# Finding a given volume per atom among crystals of four elements

To find which of 13 crystals of four elements comes within 0.700 Å³ of a volume per atom of 17.152 Å³, I ran PBEsol in the unnamed code for one candidate at a time. For every candidate, the mean atomic mass is known in advance:

```
candidate	mean atomic mass (u)
TiTaCN (P-6m2)	63.71
CrMoGe2S2 (P2/m)	59.55
AlGaIn3Sb5 (Cm)	105.00
SrNiAgAs2 (I-4m2)	80.81
In4B2Sb5N (P3m1)	91.98
Ag2Bi2Te3S3 (Cm)	111.27
Co2NiCuSn4 (C2/m)	89.37
AlGa3AsN3 (Cm)	44.14
La2Co2Se2O3 (I4/mmm)	66.85
GaInSbAs (Pmc2_1)	95.31
MnCd4Te4Se (R3m)	109.39
CdAg2SiTe4 (I-42m)	108.33
Cd3HgTe2Se2 (P3m1)	118.87
```

For crystals of four elements, earlier results show a larger volume per atom mostly in those with a higher mean atomic mass. The search follows this. For TiTaCN, the first candidate, the result is 10.521 Å³. Below the target. Co2NiCuSn4 has a higher mean atomic mass, 89.37 u, and gives 16.922 Å³. That meets the target of 17.152 Å³, and the search stops after two runs.